For Si (diamond), the question is which share of Si replaced by Ge gives a transverse speed of sound of 5.21 km/s, to within 0.10 km/s. It is answered with LDA calculations in CP2K 2026.2. The choice of setting is confined to 0, 25, 50, 75 and 100 %.

At 25 %, the first result is 4.44 km/s.

Too low, but a single run cannot show which way to go. A second run at 75 % gives 3.49 km/s.

Reversing direction, the next run at 0 % returns 5.25 km/s.

That is close enough to 5.21 km/s, and the search finishes here.

For exactly 5.21 km/s, interpolation between the runs gives a setting of about 1.2 %.